Share of Zn replaced by Mg as a means of setting the effective electron mass of Zn2CdO3 (R3)

The following runs, performed with mBJ in VASP, seek the share of Zn replaced by Mg that brings the effective electron mass of Zn2CdO3 (R3) to 0.37 mₑ, with a tolerance of 0.01 mₑ. All structures used here were previously relaxed with r2SCAN. Calculations are available only at the following settings: 0, 25, 50, 75 and 100 %.

The search begins at 25 %, where the result is 0.34 mₑ. This is below the target. Since a single run does not show which direction to take, a second run is made at 0 %. It gives 0.30 mₑ. From the last two runs, a linear estimate puts the target at about 44 %. Of the settings available, 50 % lies closest, and there the result is 0.37 mₑ. This is close enough to the target of 0.37 mₑ to satisfy the tolerance. The search therefore ends, having required three runs.